Calculations with PBEsol, performed in VASP 6.6.1 for one candidate at a time, are used to find which of 12 films that contain tantalum has a surface energy of 1.455 J/m² to within 0.090 J/m². Values of the mean nearest-neighbour distance from earlier calculations are listed below for all candidates.

```
candidate         crystal structure    film  mean nearest-neighbour distance (Å)
TaWN2(11-20)                   P3m1   6.1 Å                               1.9669
ScTaB2(100)                  Pmn2_1   9.4 Å                               2.0701
TaMoN2(11-20)                  P3m1   4.6 Å                               1.9857
Ta2FeO6(100)               P4_2/mnm   4.8 Å                               1.8829
TaW2Mo(001)                    C2/c   6.8 Å                               2.6859
ErTaO4(100)                   I-4m2   8.0 Å                               1.9650
Ti2Ta2Nb2C3(001)               C2/m  14.5 Å                               2.1210
TaNb2C3(001)                 I4/mmm  13.4 Å                               2.1651
TaMo(110)                 CsCl type   9.0 Å                               2.7084
TaSi2(001)                   I4/mmm   8.2 Å                               2.5446
TaNbSb2(100)                   Imm2   5.5 Å                               2.7903
TaB(001)                       Cmcm   6.3 Å                               2.0539
```

For films that contain tantalum, earlier results indicate that the surface energy is mostly higher where the mean nearest-neighbour distance is larger. This trend is used to choose the next candidate. The search begins with Ta2FeO6(100), which gives 1.115 J/m². As the result falls short of the target, the next candidate should have a larger mean nearest-neighbour distance. TaMoN2(11-20), at 1.9857 Å, is chosen and yields 1.457 J/m². Accordingly, this is the crystal sought, and the search is concluded.